Finding the biaxial strain in the (0001) plane that gives PdSb (NiAs type) a chosen density

We want to find the biaxial strain in the (0001) plane at which PdSb (NiAs type) has a density of 8.83 g/cm³, within 0.01 g/cm³. To find it, we use calculations with PBE+rVV10L, carried out in VASP. Calculations are available only at the following settings: 0, +1, +2 and +3 %.

At 0 %, the first calculation gives 9.11 g/cm³.

The value so far is too high. Since stretching a crystal usually lowers its density, the next setting should lie on the side this indicates, so we try +1 %. It gives 9.02 g/cm³.

If we draw a straight line through the last two results, it meets the target near +3.1 %. We run at +3 %, the closest setting available, and obtain 8.83 g/cm³.

The result lies within the tolerance, so no further runs are needed.